The aim of this series is to determine at which pressure the lattice parameter a of MoSeO2 (P4/mmm) reaches 3.723 Å, within 0.005 Å. Calculations with revPBE in SIESTA are used to answer this. The runs are restricted to 0, 5, 10 and 15 GPa, and no other settings are available.

The initial run was made at 0 GPa and produced 3.798 Å. Because pressure usually shortens the lattice parameters, a value that is too high indicates which side of the range to pursue. The run at 5 GPa was chosen on that basis and yields 3.764 Å. A linear estimate from the last two results places the target at about 11.0 GPa. The run was made at 10 GPa, the closest setting available, and yielded 3.733 Å. The last step went in the right direction but not far enough, so the next run was made further on, at 15 GPa. It gave 3.707 Å. Although the target of 3.723 Å lies between the results of the neighbouring settings 10 GPa and 15 GPa, neither result is within the tolerance, and the search concludes here. The closest is 10 GPa, with 3.733 Å. A linear estimate between the two results puts the target near 11.9 GPa.